The aim of this experiment is to find the biaxial strain in the (010) plane at which CdHg3O4 (Pm) has a band gap of 0.84 eV, with a tolerance of 0.01 eV. The runs use r2SCAN in VASP. Before these calculations, the crystal structures had been relaxed with r2SCAN+D3(BJ). Within this protocol, a run can be made at each of -2, -1, 0, +1 and +2 %, and at no setting outside this list.

At 0 %, the starting point, the calculation gives 0.71 eV.

The value lies below the target, and a single point does not tell the direction, so we try -2 % next and obtain 0.85 eV.

This value satisfies the tolerance, so the protocol stops at this point.

Between the runs, an interpolation places the exact value of 0.84 eV near -1.86 %.